# Lattice parameter a of InBAs2 (R3m) as a function of share of B replaced by Al

The question addressed here is at which share of B replaced by Al the lattice parameter a of InBAs2 (R3m) comes to 6.79 Å, allowing a deviation of 0.03 Å. Calculations with LDA, run in SIESTA 5.4.2, are used to answer it. The settings available for runs are 0, 33.3, 66.7 and 100 %, and each run uses exactly one of them.

Starting at 100 %, the value obtained is 7.18 Å. The search began at one end of the settings, where the result turned out too high. Only one direction was left open after that, and the following run, at 66.7 %, gave 6.98 Å.

A straight line through the last two runs reaches the target at about 35 %. The nearest available setting is 33.3 %, and the run there gives 6.79 Å. With this the search was complete, since the result is within the tolerance.